The aim is to find the biaxial strain in the (10-10) plane at which Mn4HgPb (P-6m2) has a maximum atomic spin moment of 3.340 μB (within 0.009 μB), using WC calculations carried out with FLEUR. For every crystal, the structure entering these calculations had first been relaxed with PBEsol. Runs are restricted to -2.4, -1.2, 0, +1.2 and +2.4 %.

The first run, at −2.4 %, gives 3.293 μB. Here the opening run sat at a limit of the range and came out too low. The search therefore turns to the remaining side, where 0 % gives 3.388 μB.

A straight line through the last two runs reaches the target at about −1.2 %. The nearest available setting is −1.2 %, which gives 3.337 μB. Since this is within the tolerance, no further runs are needed, and the search is complete after three runs.